At which pressure does the density of Ti3WSi4 (Pm) come to 6.235 g/cm³, within 0.010 g/cm³? The following runs with PBE in Quantum ESPRESSO settle this. The workflow can run calculations only at 0, 2.5, 5 and 7.5 GPa.

We start at 5 GPa and obtain 6.412 g/cm³. So far the result is too high, and pressure raises the density. The search therefore moves to 2.5 GPa, on the side that corrects this, and obtains 6.323 g/cm³. From a straight line through the last two points, the target should lie near 0.0 GPa. The nearest setting we can use is 0 GPa, and it gives 6.231 g/cm³. This meets the target within the tolerance, and the search is complete after three runs.